Calculations with r2SCAN in VASP were used to determine the biaxial strain in the (001) plane at which ZrHfN2 (C2/m) attains a mean nearest-neighbour distance of 2.253 Å, within 0.001 Å. Within this study, runs can be made at -1, -0.5, 0, +0.5 and +1 % and at no other setting.

A first calculation at 0 % results in 2.242 Å. At this stage the result was too low. It is known that stretching a crystal usually moves its atoms apart, so +1 % was chosen next, giving 2.253 Å. This lies within the tolerance, and the search for 2.253 Å ended after two runs.